## Setting the lattice parameter a of TaInN2O (C2/m) by varying the pressure

Sought: the pressure that brings the lattice parameter a of TaInN2O (C2/m) to 7.6056 Å, within 0.0060 Å. Each run uses PBEsol in VASP 6.6.1. Runs are restricted to 0, 3, 6 and 12 GPa, and the search is confined to these settings.

The search begins at 0 GPa, with a result of 7.7317 Å. It is known that pressure usually shortens the lattice parameters. Because the current value is too high, the next run used 6 GPa and obtained 7.6651 Å. The last two runs, joined by a straight line, point to about 11.4 GPa. At 12 GPa, the nearest available setting, the result is 7.6046 Å. That result is within the tolerance, and the search stops after three runs.